At which biaxial strain in the (0001) plane does the mean nearest-neighbour distance of K3NaTe2O6 (P-3) reach 2.1386 Å, within 0.0010 Å? I answer this with PBEsol calculations in GPAW. The settings I can compute are limited to -3.6, -2.4, -1.2 and 0 %.

Starting at -1.2 %, I get 2.1281 Å. My current result is too low, and stretching a crystal usually moves its atoms apart. I therefore chose 0 % and obtained 2.1380 Å. The value is close enough to 2.1386 Å, so I end the search after two runs.